The question is which of 14 crystals that contain gallium has an elastic constant C13 of 28 GPa, within 3 GPa. The elastic constant C13 is calculated with PBE in VASP 6.6.1, one candidate at a time.

The volume per atom of every candidate is available from previous calculations, listed below.

| candidate | structure | volume per atom (Å³) |
|---|---|---|
| AlGaSbAs | P3m1 | 26.8 |
| Al3GaSb2P2 | P-4m2 | 25.1 |
| Ga2BAs3 | P3m1 | 20.4 |
| GaCd2Ni3 | P4/mmm | 14.4 |
| GaInP2 | P-4m2 | 23.5 |
| Ga2InP3 | P3m1 | 22.7 |
| Ti2GaCuO6 | R3 | 10.5 |
| GaPb2SbO6 | P4/mmm | 13.0 |
| LiGaC | P6_3/mmc | 12.6 |
| Al2GaN3 | P3m1 | 11.0 |
| Li2AlGaGe2 | R3m | 18.2 |
| LaYAlGaO6 | R3 | 11.4 |
| Al2GaSbAs2 | P3m1 | 25.8 |
| GaIn3O6 | R-3 | 13.0 |

Among crystals that contain gallium, a larger volume per atom has mostly gone together with a lower elastic constant C13 in earlier results, and we can use that to pick candidates.

Starting with GaIn3O6, the result is 64 GPa.

The result is above the target, so I moved to a crystal with a larger volume per atom, namely Ga2BAs3 (20.4 Å³). That gives 33 GPa.

A linear estimate from the last two results suggests a volume per atom of about 21.6 Å³. Among those left, Ga2InP3 is closest with 22.7 Å³. Its result is 34 GPa.

The result for Ga2InP3 moved away from the target. The volume per atom is a guide here, not the whole story. To bring the value down, the next candidate needs a larger volume per atom. That is GaInP2, with 23.5 Å³, which gives 49 GPa.

So GaInP2 didn't follow the trend. Its result is further off, and the volume per atom is evidently not all that counts. We are above the target, so I chose AlGaSbAs, which has a larger volume per atom (26.8 Å³). The calculation gives 23 GPa.

Drawing a straight line through the last two points, the target sits near a volume per atom of 26.2 Å³. The closest remaining crystal is Al2GaSbAs2, at 25.8 Å³, which gives 28 GPa.

So this crystal is the one, found after six runs.